A target ionisation energy among films with (11-20) faces

Which of 14 films with (11-20) faces has an ionisation energy of 6.5 eV, within 0.1 eV? To find out, we calculate the ionisation energy with r2SCAN in the unnamed code for one candidate after another. Earlier calculations provide the band gap for all candidates. They are collected here.

```
candidate          crystal structure              film  band gap (eV)
ScAlMgO4(11-20)                  R3m             4.9 Å           3.98
InHgPSe(11-20)                   R3m             8.4 Å           1.38
MgSe(11-20)                 wurtzite            10.6 Å           3.50
In2S3(11-20)                    R-3c            13.1 Å           0.84
AlGaAsN(11-20)                  P3m1             5.3 Å           1.25
Ga2InB2Sb5(11-20)                R3m             8.2 Å           0.44
Si3Ge(11-20)                    P3m1  15.6 Å, H-capped           1.10
NaLiCl2(11-20)                  R-3m             7.5 Å           5.59
In3P2N(11-20)                   P3m1             7.9 Å           0.95
SrTa2O6(11-20)                 P-31m            10.6 Å           4.69
SnGeSiC(11-20)                   R3m             7.5 Å           0.34
InCuO2(11-20)                   P3m1             3.5 Å           1.04
MgO(11-20)                  wurtzite            13.2 Å           3.83
ScInN2(11-20)                   R-3m            14.8 Å           0.81
```

Among films with (11-20) faces, a larger band gap has mostly gone with a higher ionisation energy in earlier results. We use this to pick the next candidate.

For the first candidate, ScInN2(11-20), the ionisation energy comes out as 4.3 eV. The value lies below the target. The next candidate, SrTa2O6(11-20), has a larger band gap of 4.69 eV and yields 8.0 eV. Drawing a straight line through the last two results, we expect the target near a band gap of 3.12 eV. MgSe(11-20), with 3.50 eV, is the nearest remaining candidate and gives 6.5 eV. That matches the target of 6.5 eV, so this crystal is the one sought.